**Finding the biaxial strain in the (001) plane that gives InAlSb2 (P-4m2) a chosen density**

The aim is a density of 4.90 g/cm³ for InAlSb2 (P-4m2), within 0.01 g/cm³, and the setting to vary is the biaxial strain in the (001) plane. Each run is a MACE-MPA-0 calculation in MACE 0.3.16. Keep in mind that the only settings I am able to compute are -2.25, -1.5, -0.75 and 0 %.

To start, I take 0 % and get 4.87 g/cm³. Since the value is too low and stretching a crystal usually lowers its density, I shift to −0.75 %. The result there is 4.90 g/cm³. This is close enough to the target of 4.90 g/cm³, and the search ends after two runs.